Among 10 crystals of space group P4/nmm, we look for one with an elastic constant C11 of 72.54 GPa, to within 3.00 GPa. Candidates are calculated one after another with PET-OMat-S+D3(BJ) in UPET 0.3.1.

Earlier calculations give the mean nearest-neighbour distance for each candidate, as listed below.

```
candidate  mean nearest-neighbour distance (Å)
RbMgSb                                   3.172
Bi2Te2O                                  2.729
Bi2Se2O                                  2.593
Bi2S2O                                   2.509
KCdP                                     2.923
CaLiSb                                   2.906
PbO                                      2.341
CsCdP                                    2.996
TiBrCl                                   2.757
CsMgSb                                   3.214
```

The choice is guided by earlier results for crystals of space group P4/nmm: in these, a larger mean nearest-neighbour distance mostly comes with a lower elastic constant C11.

We start with CaLiSb. The result is 93.76 GPa.

Too high. Next is a crystal with a larger mean nearest-neighbour distance, namely RbMgSb (3.172 Å), which gives 51.89 GPa.

A straight line through the last two results puts the target at a mean nearest-neighbour distance of about 3.041 Å. Of the remaining candidates, CsCdP comes nearest (2.996 Å). It gives 57.67 GPa.

Too low, so a smaller mean nearest-neighbour distance is chosen: KCdP, at 2.923 Å. Result: 73.03 GPa.

This is the crystal that was looked for. The search took four runs.